The task is to find the biaxial strain in the (110) plane at which GaP (zinc blende) has a mean nearest-neighbour distance of 2.340 Å, within 0.002 Å. I use PET-OMAD-S in UPET 0.3.1 for the calculations. Keep in mind that the calculations cover just -2, -1, 0, +1 and +2 %. Values in between were not computed.

My first run, at 0 %, gives 2.355 Å. The value so far is too high. Since stretching a crystal usually moves its atoms apart, I know which side to search on, and I try -1 % next. It gives 2.339 Å. That is close enough to 2.340 Å, and the search ends.